**Candidates among films with (0001) faces with a prescribed ionisation energy**

A crystal with an ionisation energy of 5.82 eV, to within 0.20 eV, is to be found among 13 films with (0001) faces. Each candidate is calculated in turn with r2SCAN in VASP 6.6.1. For each candidate, the band gap had already been calculated. These values are collected in the table below.

| candidate | crystal structure | film | band gap (eV) |
|---|---|---|---|
| Pr2O3(0001) | P-3m1 | 5.9 Å | 0.5 |
| Sn3N4(0001) | P6_3/m | 5.2 Å | 0.2 |
| C(0001) | P6_3/mmc | 16.5 Å, H-capped | 2.9 |
| BeF2(0001) | P3_121 | 12.2 Å | 7.9 |
| Y2O3(0001) | P-3m1 | 17.4 Å | 4.8 |
| LaOF(0001) | R-3m | 13.4 Å | 4.5 |
| Na3Sb(0001) | P6_3/mmc | 9.5 Å | 1.1 |
| MgSiO3(0001) | R-3 | 4.6 Å | 3.7 |
| GaP(0001) | R-3m | 6.4 Å | 2.1 |
| LuOF(0001) | R-3m | 12.4 Å | 5.1 |
| Si2Ge2Cl(0001) | – | 13 Å, H-capped, Cl at the surface | 0.7 |
| SnO2(0001) | P3_221 | 8.4 Å | 2.4 |
| LaCl3(0001) | P6_3/m | 8.7 Å | 4.3 |

The choice was guided by earlier results for films with (0001) faces, in which the ionisation energy is mostly higher where the band gap is larger.

The search begins with C(0001), which gives 3.30 eV. With the result too low, LuOF(0001) is taken next, as its band gap of 5.1 eV is larger. It gives 6.76 eV. The straight line through the two latest results indicates a band gap of about 4.5 eV. Among those left, LaOF(0001), at 4.5 eV, is nearest. It yields 5.81 eV. The target of 5.82 eV is matched within the tolerance by this crystal, and the search was closed after three runs.